Setting the Fermi velocity of Au (fcc) through the pressure

At what pressure does the Fermi velocity of Au (fcc) come to 13.624 ×10⁵ m/s, within 0.020 ×10⁵ m/s? The runs below, done with PBE+D3(BJ) in GPAW, answer this. Keep in mind that we can run it at 0, 4, 8, 12 and 16 GPa, and at no other setting.

I started at 0 GPa, which gave 13.441 ×10⁵ m/s. The first run was at one end of the available settings, and its result came out too low. That leaves only the settings on one side, so the next run used 4 GPa, which gives 13.544 ×10⁵ m/s.

Drawing a straight line through the last two results puts the target at roughly 7.1 GPa. The closest setting I could use was 8 GPa, and it gave 13.636 ×10⁵ m/s. That meets the target within the tolerance, so there was no need to go further. In all, the search used three runs.